Crystals that contain rubidium with a given minimum direct gap

Target: a minimum direct gap of 6.51 eV (within 0.20 eV) among 12 crystals that contain rubidium. Candidates are calculated one at a time with HSE06@PBE using GPAW 26.7.0. The crystal structures were relaxed beforehand with PBEsol. Each candidate with its known mean atomic mass:

```
candidate	mean atomic mass (u)
CsRbCa2I6 (P4/mmm)	106
CsRbH2 (P4/mmm)	55
Rb3Ge3I6Br2Cl (Cm)	95
Cs5RbF6 (P-3m1)	72
CsRbPt3S4 (Fmm2)	104
RbK5Cl6 (C2/m)	41
RbO (P-62m)	51
RbKMg2F6 (P4/mmm)	29
Rb2S (antifluorite)	68
RbBe2BO3F2 (R32)	22
RbCl (rock salt)	60
RbLaSn2O6 (P4/mmm)	56
```

In earlier results for crystals that contain rubidium, those whose mean atomic mass is higher mostly have a smaller minimum direct gap. The selection follows this rule, restricted to crystals that contain rubidium.

Starting with Rb3Ge3I6Br2Cl, the calculated minimum direct gap is 0.95 eV. Too low: the search moves to a lower mean atomic mass, choosing RbKMg2F6 (29 u). The result is 9.76 eV. The next candidate, RbCl, has a higher mean atomic mass of 60 u and gives 6.33 eV. This matches the target of 6.51 eV within the tolerance, so the crystal is the one looked for.